Search over biaxial strain in the (0001) plane for the target band gap of Ba3SrNb2O9 (P-3m1)

The task is to determine the biaxial strain in the (0001) plane that brings the band gap of Ba3SrNb2O9 (P-3m1) to 3.230 eV within 0.020 eV. All runs use SCAN in VASP. The crystal structures were relaxed beforehand with a different method, PBE. Only the settings -1.5, 0, +1.5 and +3 % can be run.

The first run, at +3 %, gives 3.081 eV. First run at an extreme setting: value too low. Remaining settings are all on one side. Next run: 0 %, result 3.342 eV. Drawing a straight line through the last two points puts the target near +1.3 %. The run at +1.5 %, the closest available setting, gives 3.217 eV. This is within tolerance of the target, and the search ends.